Which biaxial strain in the (0001) plane yields a mean nearest-neighbour distance of 2.596 Å (within 0.002 Å) for Hg2SeS (P3m1)? We answer with PBE+D3(BJ) calculations in CP2K. Only -2.4, -1.2, 0, +1.2 and +2.4 % are available as settings for the runs.

The first run, at 0 %, gives 2.608 Å. We know that stretching a crystal usually moves its atoms apart. With the current value too high, this points to −1.2 %, which yields 2.596 Å. That is close enough to the target 2.596 Å, and the search ends. It takes two runs in total.